The minimum direct gap of 13 crystals that contain carbon is computed candidate by candidate at the PBEsol level in the unnamed plane-wave code until a value of 1.575 eV within 0.200 eV is obtained.

For each candidate, the formation energy obtained in earlier calculations is summarised in the table below.

```json
[
  {"candidate": "SiCN2", "structure": "Pmn2_1", "formation energy (eV/atom)": -0.1085},
  {"candidate": "TiC3O8", "structure": "C2", "formation energy (eV/atom)": -1.4709},
  {"candidate": "Ti2Si3C5", "structure": "P3m1", "formation energy (eV/atom)": -0.1635},
  {"candidate": "Si4SnC5", "structure": "I-4m2", "formation energy (eV/atom)": 0.0033},
  {"candidate": "Si4PbC5", "structure": "I-4m2", "formation energy (eV/atom)": 0.1792},
  {"candidate": "SiC", "structure": "zinc blende", "formation energy (eV/atom)": -0.2730},
  {"candidate": "Si4GeC5", "structure": "I-4", "formation energy (eV/atom)": -0.1447},
  {"candidate": "SnCO4", "structure": "C2/m", "formation energy (eV/atom)": -1.1051},
  {"candidate": "RbCOF3", "structure": "P2_1/c", "formation energy (eV/atom)": -2.0664},
  {"candidate": "CsCN", "structure": "Amm2", "formation energy (eV/atom)": -0.2194},
  {"candidate": "MgZrSeC", "structure": "P3m1", "formation energy (eV/atom)": -0.1620},
  {"candidate": "GeSiC2", "structure": "P3m1", "formation energy (eV/atom)": 0.0637},
  {"candidate": "SiC", "structure": "R-3m", "formation energy (eV/atom)": 0.0623}
]
```

Candidates are selected on the basis that, for crystals that contain carbon, earlier results mostly link a higher formation energy with a smaller minimum direct gap.

The search begins with Si4SnC5, for which a minimum direct gap of 1.113 eV is calculated.

The result lies below the target, and the next candidate is therefore Ti2Si3C5, whose formation energy is lower at -0.1635 eV/atom. A value of 1.195 eV is obtained.

The target is estimated at a formation energy of about -0.9365 eV/atom by a straight line through the last two points, and SnCO4, with -1.1051 eV/atom, is the closest remaining choice. It gives 1.405 eV.

With this value, the target of 1.575 eV is reached, and this crystal was taken as the answer after three runs.